The task: find the biaxial strain in the (0001) plane at which PdPt (R-3m) has a density of states near the Fermi level of 1.642 states/eV per atom, give or take 0.009 states/eV per atom. Calculations with MS2, run in VASP 6.6.1, will answer it. You cannot pick any value you like here. Runs are possible at -3, -2, -1 and 0 %, and at no other settings.

As a first run, we take 0 %. This gives 1.673 states/eV per atom.

Because we started at an extreme setting and the result was too high, there is only one direction left to go. Next comes -1 %, which gives 1.665 states/eV per atom.

Using a straight line through the two latest results, the estimate is about -3.9 %. The closest setting we can use is -3 %, and it yields 1.540 states/eV per atom.

The target lies between the results at -3 % and -1 %, so the next run is at -2 %, between the two. It gives 1.620 states/eV per atom.

At the end we have to accept that no setting fits. The target, 1.642 states/eV per atom, falls between the results for the neighbouring settings -2 % and -1 %, and neither is within the tolerance. Closest is -2 %, at 1.620 states/eV per atom. If we join the two results with a straight line, it crosses the target at about -1.5 %.